The aim is to find the biaxial strain in the (010) plane at which the strain normal to the plane of MgTa2SnO8 (Amm2) reaches 0.727 %, within 0.070 %, using PET-OMat-S calculations in UPET 0.3.1. We can run the calculations at -1, -0.5, +0.5 and +1 %, and at no other settings.

The first run, at −0.5 %, gives 0.292 %.

So far the result is too low. It is known that a crystal that is stretched in a plane usually gets thinner across it. Following this, the search moves to −1 % and obtains 0.679 %. With this result inside the tolerance, no further runs are needed.